This section looks at the minimum optical phonon frequency of SiC (zinc blende). We look for the strain along [110] under uniaxial stress where it equals 763.27 cm⁻¹, within 2.00 cm⁻¹. All runs use PBE in CP2K 2026.2. The runs are limited to -3, -1.5, +1.5 and +3 %.

The first result, at -1.5 %, is 780.99 cm⁻¹. This is above the target. We cannot yet tell which way to move. A second run at -3 % gives 781.99 cm⁻¹. The last step moved away from the target. We try +3 % instead, on the other side. This gives 742.20 cm⁻¹. One of the runs at -1.5 % and +3 % is too high and one is too low. So we choose +1.5 %, between them. The result is 762.24 cm⁻¹. This is within the tolerance of the target, so the search ends. To reach exactly 763.27 cm⁻¹, interpolation between the runs suggests a setting of about +1.34 %.